The question is which of 11 crystals of space group Imm2 has a maximum zone-centre phonon frequency without LO shift of 838 cm⁻¹, within 20 cm⁻¹. The maximum zone-centre phonon frequency without LO shift is calculated for one candidate at a time, with SevenNet-0 in SevenNet.

The mean atomic mass of all candidates is already available. It is listed below.

\begin{tabular}{lr}
\hline
candidate & mean atomic mass (u) \\
\hline
Ga5Sb4As & 91 \\
CuAuSn2 & 124 \\
SrCaRu2O6 & 43 \\
TaNb5N6 & 61 \\
BaTiAl2O6 & 34 \\
Ga3SbAsP & 73 \\
AlGaAuSb3 & 110 \\
Al3AsP2 & 36 \\
Al3SbAsP & 51 \\
Ti4WCN4 & 44 \\
In3SbAsP & 95 \\
\hline
\end{tabular}

Among crystals of space group Imm2, a higher mean atomic mass mostly goes with a lower maximum zone-centre phonon frequency without LO shift. Earlier results show this. We use it to choose the next candidate.

The first crystal tried is TaNb5N6. The result is 588 cm⁻¹. The result is too low. The search moves to a lower mean atomic mass. The next candidate is BaTiAl2O6, at 34 u. It yields 826 cm⁻¹. The result lies within the tolerance. So this is the crystal sought.